**Which of the crystals that contain lead has the wanted volume per atom**

Among 10 crystals that contain lead, which one has a volume per atom of 32.3 Å³ to within 0.8 Å³? We calculate the volume per atom with SevenNet-0 in SevenNet 0.13.0, taking one candidate at a time. The known values of the mean atomic mass for all candidates are collected in the table below.

\begin{tabular}{lrr}
\hline
candidate & structure & mean atomic mass (u) \\
\hline
TiSnPb2Se6 & Pmm2 & 105.48 \\
Sr2ZrPbO6 & P4/mbm & 56.97 \\
HgPb5Se2S4 & P-6m2 & 126.90 \\
NaLaHfPbO6 & F-43m & 64.36 \\
ZrTi2PbO6 & R32 & 49.02 \\
V10Si3Pb3 & P-62m & 75.95 \\
Sc2ZrPbO6 & R32 & 48.43 \\
SnPb6Te7 & R-3 & 161.08 \\
BaPbO3 & R3m & 78.51 \\
SmFe2Pb2 & I4/mmm & 135.29 \\
\hline
\end{tabular}

Earlier results for crystals that contain lead show that those with a higher mean atomic mass mostly have a larger volume per atom. We use this to guide the choice among the candidates.

We begin with V10Si3Pb3, whose volume per atom comes out at 15.7 Å³.

The result lies below the target, and we therefore turn to a crystal with a higher mean atomic mass: SnPb6Te7, whose mean atomic mass is 161.08 u. It gives 35.1 Å³.

A straight line through the last two results puts the target at a mean atomic mass of about 148.79 u. Of the candidates left, SmFe2Pb2 comes nearest, at 135.29 u, and it gives 20.7 Å³.

The outcome of this search is negative. Judging from the values already obtained and from the rule that guided the choice of candidates, the crystal sought would have a mean atomic mass somewhere between 135.29 u and 161.08 u. Among the candidates not yet tried, there is none in this range. The closest value we obtained was 35.1 Å³, for SnPb6Te7.